Search over biaxial strain in the (0001) plane for a set volume per atom of MgS (P6_3mc)

The question is which biaxial strain in the (0001) plane brings the volume per atom of MgS (P6_3mc) to 23.529 Å³, within 0.050 Å³. Calculations with PET-OMat-S in UPET 0.3.1 answer it. The set of possible settings is limited to -2, -1, 0, +1 and +2 %.

At +2 %, the first result is 23.631 Å³.

The value so far is too high. It is known that stretching a crystal usually gives it more volume. This points to +1 %. The run there gave 23.362 Å³. No setting meets the target. The neighbouring settings +1 % and +2 % bracket 23.529 Å³. Neither result is within the tolerance. The closer one is +2 %, at 23.631 Å³. A straight line between the two reaches 23.529 Å³ at about +1.6 %.